Selection of a crystal from crystals with the cubic perovskite structure for a set volume per atom

Among 11 crystals with the cubic perovskite structure, a crystal with a volume per atom of 17.571 Å³, to within 0.400 Å³, was sought. Candidates were calculated one after another with PET-MAD-S 1.6+D3(BJ), using UPET. Values of the mean atomic mass, already known for every candidate, are given in the table below.

| candidate | mean atomic mass (u) |
|---|---|
| CsMgF3 | 43 |
| SrTiO3 | 37 |
| CsPbF3 | 79 |
| BaTiO3 | 47 |
| SrSnO3 | 51 |
| BaZrO3 | 55 |
| CsPbBr3 | 116 |
| CaTiO3 | 27 |
| NaMgF3 | 21 |
| CsCdF3 | 60 |
| KCdF3 | 42 |

Earlier results for crystals with the cubic perovskite structure showed that those with a higher mean atomic mass mostly had a larger volume per atom, and this guided the choice of candidates.

KCdF3 was calculated first, and its volume per atom was found to be 16.587 Å³.

Being too low, the result led to the choice of BaTiO3, a crystal with a higher mean atomic mass of 47 u, which yielded 12.615 Å³.

The result for BaTiO3 moved away from the target, contrary to the rule of thumb, which showed that the mean atomic mass was not the only factor. To raise the result, a candidate with a higher mean atomic mass was selected, namely CsCdF3 (60 u). It gave 17.699 Å³.

This crystal satisfied the requirement of 17.571 Å³, and the search closed after three runs.